This search goes through 15 crystals of space group Cm to find one with a minimum optical phonon frequency of 123.73 cm⁻¹ within 4.00 cm⁻¹. Candidates are calculated one by one using PBE in VASP 6.6.1.

The table below lists the mean atomic mass of each candidate, which is already known.

```
candidate    mean atomic mass (u)
Li4GeCS6                       25
ZnCdHgS3                       79
Al2AsP                         40
CuAg2TeS3Br                    73
AlGaIn2Sb4                    102
Ca2Mg4Bi3As                    88
GaInSb2                       107
HfIn2GeO7                      54
TaNbP2                         84
Al2NiCu                        44
Zn2Hg3Te4Se                   132
AlGaInAs3                      73
Sc2SiGeO7                      28
Ga3InO6                        42
AlBN2                          16
```

We can use a trend from earlier results here. For crystals of space group Cm, those with a higher mean atomic mass mostly have a lower minimum optical phonon frequency.

We start with CuAg2TeS3Br, which gives 31.85 cm⁻¹.

The value is below the target, so we go to a lower mean atomic mass. AlBN2, with 16 u, gives 123.62 cm⁻¹.

That matches the target within the tolerance, and the search ends with this crystal.